# Finding the pressure that gives WSi2 (I4/mmm) the wanted volume per atom

The question here is at which pressure the volume per atom of WSi2 (I4/mmm) reaches 13.441 Å³, within 0.030 Å³. I answer it with calculations using PBE in Quantum ESPRESSO. The setup allows runs at 0, 2.5, 5 and 10 GPa, with no settings in between or beyond these.

The run at 0 GPa comes out at 13.655 Å³.

So far the result is too high. It is known that pressure lowers the volume per atom. That points to 2.5 GPa as the next setting, and it gives 13.503 Å³.

Still short of the target in the same direction. The run at 5 GPa gives 13.360 Å³.

Result: no suitable setting. 2.5 GPa and 5 GPa are adjacent, and the target of 13.441 Å³ falls between their values, though neither is within the tolerance. Of the two, 2.5 GPa is closer, giving 13.503 Å³. Linear interpolation suggests the target would be met at about 3.6 GPa.